# Progress report: biaxial strain in the (110) plane and the density of ZnCdTe2 (P-4m2)

For ZnCdTe2 (P-4m2), I want to know at which biaxial strain in the (110) plane the density equals 5.68 g/cm³ to within 0.01 g/cm³. I run SIESTA with PBE at a series of settings to find out. For this question I am limited to the settings -2.4, -1.2, 0, +1.2 and +2.4 %, and I cannot place runs between them.

My first calculation was at 0 %. The result is 5.58 g/cm³. The value so far was too low. Since stretching a crystal usually lowers its density, I moved to -2.4 %, on the side this points to, and obtained 5.68 g/cm³. This is within the tolerance, so I stopped the search after two runs.